Biaxial strain in the (001) plane as a means of setting the strain normal to the plane of BaZrO3 (cubic perovskite)

For BaZrO3 (cubic perovskite), the biaxial strain in the (001) plane is sought that yields a strain normal to the plane of 1.472 %, with a tolerance of 0.200 %. Answers are obtained from PBE calculations carried out with VASP. The available runs are restricted to settings of -3, -1.5, +1.5 and +3 %.

The search starts at -3 % and returns 1.814 %. The value obtained so far is too high. Since a crystal that is stretched in a plane usually gets thinner across it, the next run used -1.5 %, which gave 0.862 %. With the target of 1.472 % falling between the results for -3 % and -1.5 %, and no further setting available between them, the search ends without a result inside the tolerance. The nearest value, 1.814 %, is obtained for -3 %. By linear interpolation, the target would correspond to approximately -2.5 %.